Calculations with PBEsol in VASP 6.6.1 are used to determine the biaxial strain in the (100) plane at which the mean nearest-neighbour distance of As3N5 (Imm2) equals 1.8260 Å, within a tolerance of 0.0005 Å. Each run must use one of the following settings: -2.4, -1.2, 0, +1.2 and +2.4 %.

At 0 %, the calculation yields 1.8246 Å. The value obtained so far is too low. Since stretching a crystal usually moves its atoms apart, the next run uses +2.4 %, which gives 1.8300 Å. The target lies between the results at 0 % and +2.4 %, so the next run is made at +1.2 %, between them. It gives 1.8273 Å. The search ends without a setting that meets the tolerance. Between the neighbouring settings 0 % and +1.2 % the result passes the target of 1.8260 Å, yet both results lie outside the tolerance. The best available is +1.2 %, which gives 1.8273 Å, and a straight-line estimate puts the target at about +0.6 %.